Task: among 10 crystals of three elements, find one with a formation energy of -2.1996 eV/atom ± 0.1000 eV/atom. Each candidate is calculated separately with SevenNet-0 in SevenNet.

The mean atomic mass of each candidate, known beforehand, is listed below.

```
candidate  structure  mean atomic mass (u)
Hf2TiO6         Immm                 55.65
YScO3           P3m1                 36.37
CsAgF3        I4/mcm                 59.55
MoAsP             Cm                 67.28
TiNb2C3         Immm                 44.95
MgGeO3          C2/m                 28.99
Nb2Co3Mo        R-3m                 76.43
MgHfO3           R-3                 50.16
Si2GeN4       P2_1/m                 26.40
VMnBi2         P-3m1                130.96
```

Guide for the choice: in earlier results for crystals of three elements, the formation energy was mostly higher where the mean atomic mass was higher. Starting with VMnBi2, the formation energy comes out at 0.2808 eV/atom. Since that is too high, Nb2Co3Mo, with a lower mean atomic mass of 76.43 u, is next. Result: -0.1454 eV/atom. Too high, so next comes a crystal with a lower mean atomic mass: MgGeO3, at 28.99 u. It gives -2.1779 eV/atom. The crystal fits the target -2.1996 eV/atom. The search is finished.